Finding the strain along [110] under uniaxial stress at which Al2SbAs (P4/mmm) reaches a chosen volume per atom

Calculations with HSE06 in the unnamed code are used to find out which strain along [110] under uniaxial stress brings the volume per atom of Al2SbAs (P4/mmm) to 21.11 Å³, to within 0.02 Å³. It should be kept in mind that runs are possible only at -1.2, 0, +1.2 and +2.4 %.

At +1.2 %, the first calculation gives 20.98 Å³. At this stage the value is too low. Since stretching a crystal usually gives it more volume, the search moved to +2.4 %, and the calculation there gave 21.12 Å³. Since this lies within the tolerance, no further runs are needed.